### Worked example: searching crystals that contain arsenic for a given minimum direct gap

Among 12 crystals that contain arsenic, we search for one with a minimum direct gap of 0.46 eV within 0.05 eV, calculating each candidate separately with revPBE in GPAW 26.7.0. Before these calculations, all structures were relaxed with a different method, PBE.

The mean atomic mass of each candidate is already known and listed below.

| candidate | structure | mean atomic mass (u) |
|---|---|---|
| Sr4As2O | I4/mmm | 74 |
| Al4As3P | Pmm2 | 45 |
| LiBeAs | P4/nmm | 30 |
| Co2SbAsS2 | P2_1 | 63 |
| AlIn3As2P2 | Cm | 73 |
| GaInAsP | R3m | 73 |
| Ga3InAsP3 | P3m1 | 61 |
| Al4SbAs2P | P-42m | 51 |
| Ga3InAs3P | Pmm2 | 72 |
| Ga4AsP3 | Cm | 56 |
| Al4Sb3As | P-4m2 | 69 |
| AlInAs2 | R3m | 73 |

Here we rely on earlier results for crystals that contain arsenic, in which a higher mean atomic mass mostly goes together with a smaller minimum direct gap.

Starting with Al4As3P, the calculation gives a minimum direct gap of 1.52 eV. To bring the value down, AlIn3As2P2 is calculated (mean atomic mass 73 u, higher): 0.45 eV. This is the crystal we were looking for, so the search ends.